Matching a required net spin moment per atom within films with (0001) faces

Goal: among 11 films with (0001) faces, find one with a net spin moment per atom of 0.535 μB within 0.070 μB. The net spin moment per atom is computed with PBE in Quantum ESPRESSO for one candidate after another.

I collected the mean nearest-neighbour distance of the candidates from earlier calculations in the following table.

\begin{tabular}{lrrr}
\hline
candidate & crystal structure & film & mean nearest-neighbour distance (Å) \\
\hline
Fe3CoNi(0001) & – & 8 Å, Ni at the surface & 2.38 \\
FeCo2(0001) & CdI2 type & 18.5 Å & 2.49 \\
Fe3CoPd(0001) & – & 8 Å, Pd at the surface & 2.44 \\
Zr2Ti9Sn(0001) & – & 7 Å, Zr at the surface & 2.87 \\
Mg3Ni2O5(0001) & – & 11 Å, Ni at the surface & 2.03 \\
NiIr2(0001) & – & 13 Å, Ir at the surface & 2.58 \\
Fe3CoPt(0001) & – & 8 Å, Pt at the surface & 2.44 \\
Co(0001) & hcp & 6.0 Å & 2.45 \\
FeCoPt(0001) & – & 12 Å, Pt at the surface & 2.50 \\
Mg2MnAu(0001) & – & 8 Å, Mn at the surface & 2.71 \\
Fe2O3(0001) & R-3c & 8.9 Å & 1.87 \\
\hline
\end{tabular}

Earlier results for films with (0001) faces show that those with a larger mean nearest-neighbour distance mostly have a smaller net spin moment per atom. This relation guides the choice among the candidates.

Starting with Fe3CoPd(0001), I obtain a net spin moment per atom of 2.086 μB.

Since the result is above the target, I picked a crystal with a larger mean nearest-neighbour distance: Zr2Ti9Sn(0001), at 2.87 Å. It gives 0.191 μB.

A straight line through the last two results puts the target at a mean nearest-neighbour distance of about 2.79 Å. Of the remaining candidates, Mg2MnAu(0001) comes nearest (2.71 Å), and it gives 1.060 μB.

I am closing this search without a match after three runs. To reach 0.535 μB, the results and the search rule put the required mean nearest-neighbour distance between 2.71 Å and 2.87 Å, and I have no untried candidate in that interval. The nearest result came from Zr2Ti9Sn(0001), with 0.191 μB.